At which pressure does the density of CaMoO3 (cubic perovskite) come to 5.297 g/cm³, within a tolerance of 0.010 g/cm³? This is established through calculations with r2SCAN using VASP. Calculations can be performed only at the following settings: 0, 3, 6 and 12 GPa.

A first calculation is carried out at 0 GPa and returns 5.030 g/cm³. It is known that pressure raises the density. As the value at this stage is too low, the search proceeds to 3 GPa, which gives 5.102 g/cm³.

Drawing a straight line through the two most recent runs gives an estimate of about 11.1 GPa. Of the available settings, 12 GPa lies nearest, and the run there gives 5.300 g/cm³. The target is thereby reached within the tolerance, and the search closes after three runs.